This search covers 9 crystals that contain nitrogen. The target minimum direct gap is 1.45 eV, within 0.10 eV. Candidates are calculated one after the other with r2SCAN+rVV10 in VASP 6.6.1. Before these calculations, the structures had been relaxed with rev-vdW-DF2.

Each candidate's mean atomic mass is already available:

| candidate | structure | mean atomic mass (u) |
|---|---|---|
| AlB3N4 | P-6m2 | 14.4 |
| CuBiHN | R3m | 71.9 |
| AlB3P2N2 | P3m1 | 18.7 |
| Al3B3AsN5 | Amm2 | 21.5 |
| B2PN | P-6m2 | 16.7 |
| ScAlBN3 | P3m1 | 20.8 |
| BSbN2 | P-3m1 | 40.1 |
| AlIn3B2N6 | Amm2 | 39.8 |
| AlB2N3 | P6_3/mmc | 15.1 |

For crystals that contain nitrogen, earlier results link mean atomic mass and minimum direct gap. A higher mean atomic mass mostly comes with a smaller minimum direct gap. The choice below follows this.

1. First candidate: AlB2N3. Its minimum direct gap comes out at 2.87 eV.
2. This is too high. The next choice is BSbN2, whose mean atomic mass is higher, at 40.1 u. It gives 2.26 eV.
3. The result is too high. Next is a crystal with a higher mean atomic mass: CuBiHN, with 71.9 u. It gives 0.47 eV.

Search ended. Based on the results so far and the search rule, the wanted crystal should have a mean atomic mass between 40.1 u and 71.9 u. No untried candidate lies in this range. The closest result was that of BSbN2, with 2.26 eV.